To find a minimum direct gap of 3.35 eV within 0.10 eV among 10 crystals of three elements, candidates are calculated one at a time with HSE06 in VASP. Prior to these calculations, the structures were relaxed with PBE.

The known mean atomic mass of the candidates is as follows:

| candidate | structure | mean atomic mass (u) |
|---|---|---|
| MgCO3 | Pnma | 16.9 |
| HfSiO4 | P-4m2 | 45.1 |
| Si3PbO8 | Cmmm | 35.0 |
| ZrHfO4 | P-4m2 | 55.6 |
| AlAgO2 | R-3m | 41.7 |
| Al3BN4 | P3m1 | 18.5 |
| SnSiO4 | P-3m1 | 35.1 |
| Mg2As2O7 | C2/m | 28.2 |
| CdPbS2 | P3m1 | 95.9 |
| La4N2O3 | Pnnm | 70.2 |

Since earlier results for crystals of three elements show that a higher mean atomic mass mostly goes with a smaller minimum direct gap, the choice follows this trend.

The search begins with Mg2As2O7, with a minimum direct gap of 4.86 eV. Being too high, the result calls for a higher mean atomic mass. ZrHfO4, with 55.6 u, gives 5.97 eV. The result for ZrHfO4 runs against the rule of thumb and lies further from the target, so more than the mean atomic mass matters. We continue. Being too high, the result calls for a higher mean atomic mass. CdPbS2, with 95.9 u, gives 2.62 eV. Too low. The next candidate has a lower mean atomic mass: La4N2O3, at 70.2 u, gives 3.30 eV. This result is within tolerance of the target, so this is the crystal sought.